I wanted to find the strain along [010] under uniaxial stress at which Ti2AlGa (Cmmm) has a mean nearest-neighbour distance of 2.801 Å (tolerance 0.001 Å), so I ran GPAW with PBE at several settings. I can't choose the setting freely. The runs can be done at -0.75, 0, +0.75 and +1.5 % and at no other values.

At +0.75 %, the first result was 2.808 Å. Since the value was too high and one run says nothing about the direction, I checked -0.75 % too and found 2.822 Å. Following a straight line through the last two results, I expected the target near +1.50 %. So I tried +1.5 %, the nearest setting, and got 2.801 Å. Close enough to the target, so I stopped here.